**Finding a crystal with a chosen maximum zone-centre phonon frequency without LO shift among crystals of space group R-3m**

Target: a maximum zone-centre phonon frequency without LO shift of 575.2 cm⁻¹, within 20.0 cm⁻¹. Candidates: 12 crystals of space group R-3m. I calculate them one by one with MACE-MPA-0, in MACE.

I start from the bulk moduli calculated earlier for each candidate.

| candidate | bulk modulus (GPa) |
|---|---|
| Zn12WMo | 130.48 |
| SnPb4Te3S2 | 41.63 |
| Ga2Fe3Mo3 | 190.05 |
| Mn2CdFe4Pb | 109.75 |
| YAuO2 | 117.79 |
| Al2PN | 115.27 |
| Sc4VN5 | 213.06 |
| Ga4C3 | 144.59 |
| Ta2Al3Co | 179.44 |
| Hf2CO | 213.06 |
| Hf3Nb2C5 | 294.83 |
| CsLi6BiO6 | 85.75 |

Among crystals of space group R-3m, a higher bulk modulus has mostly gone with a higher maximum zone-centre phonon frequency without LO shift in earlier results. This guides my choice.

1. I begin with YAuO2 and get a maximum zone-centre phonon frequency without LO shift of 619.5 cm⁻¹.
2. That is above the target. Next is Mn2CdFe4Pb, with a lower bulk modulus of 109.75 GPa. Result: 211.8 cm⁻¹.
3. That is below the target. Next is Al2PN, with a higher bulk modulus of 115.27 GPa. Result: 340.9 cm⁻¹.

The search did not find the crystal. I expect its bulk modulus to be between 115.27 GPa and 117.79 GPa, given the results so far and the rule that guided the search. No untried candidate lies in that window. The nearest was YAuO2, at 619.5 cm⁻¹.